### Targeting a given electron affinity within films with (110) faces

To find a crystal with an electron affinity of 4.203 eV within 0.200 eV among 12 films with (110) faces, candidates are calculated one after another with PBEsol in VASP. The table below lists the band gap of every candidate, taken from earlier calculations.

```
candidate,crystal structure,film,band gap (eV)
HgS(110),–,"12 Å, S at the surface",0.42
NaSi2N3(110),Cmc2_1,4.8 Å,2.81
Ta2O5(110),Cmmm,7.3 Å,2.71
Al5B2N7(110),–,"11 Å, B at the surface",1.20
Rb4HCl3(110),P4/mmm,12.9 Å,3.00
GaAlP2(110),I-42d,9.6 Å,0.89
ScN(110),–,"10 Å, Sc at the surface",0.33
NbBO4(110),I4_1/amd,8.8 Å,2.73
SrF2(110),fluorite,4.1 Å,5.94
TiO2(110),rutile,13.0 Å,2.05
MgSiP2(110),I-42d,8.1 Å,1.06
TlBr(110),rock salt,13.9 Å,2.33
```

The choice is guided by earlier results for films with (110) faces: in these, a larger band gap mostly comes with a smaller electron affinity.

The first candidate is HgS(110), with an electron affinity of 5.093 eV. The value is too high, which points to a larger band gap. The next candidate, MgSiP2(110) at 1.06 eV, gives 4.338 eV. With this result the crystal sought is found, and no further candidates are examined.